### Tuning Al2SeS (single layer) to a chosen film height by varying the biaxial strain in its plane

Using VASP with PBEsol, we search for the biaxial strain in its plane at which Al2SeS (single layer) has a film height of 4.800 Å, to within 0.010 Å. Runs can be done at 0, +1.5, +3 and +6 %, but not at any setting in between or beyond.

The search begins at 0 %, with a result of 5.026 Å. Starting at one end of the range gave a value above what we want. From here the search can only go one way, so we try +3 %. The result is 4.913 Å. A straight line through the last two runs reaches the target at about +6.0 %. The nearest available setting is +6 %, which gives 4.799 Å. That meets the target of 4.800 Å. The search is complete after three runs.